### Which biaxial strain in the (001) plane gives Mg2TeSe (I-42d) the wanted in-plane stress

To find the biaxial strain in the (001) plane at which the in-plane stress of Mg2TeSe (I-42d) is -1.087 GPa, within 0.100 GPa, I ran a series of calculations with MACE-MPA-0 in MACE. Runs are possible only at -2.4, -1.2, +1.2 and +2.4 %, so that is the set of settings to choose from.

The first setting was +2.4 %, with a result of 0.916 GPa. The value so far was too high, and since more stretching needs more tensile stress, the next setting had to lie on the side that corrects this. I chose +1.2 %, which gave 0.479 GPa. A linear estimate from the last two runs gives roughly -3.1 %, and since -2.4 % is the nearest available setting, I ran that and obtained -1.104 GPa. Since this lies within the tolerance, the search was complete after three runs.

The runs I mentioned are gathered in the following table, in the same order as I ran them.

| strain (%) | in-plane stress (GPa) |
|---|---|
| 2.4 | 0.916 |
| 1.2 | 0.479 |
| -2.4 | -1.104 |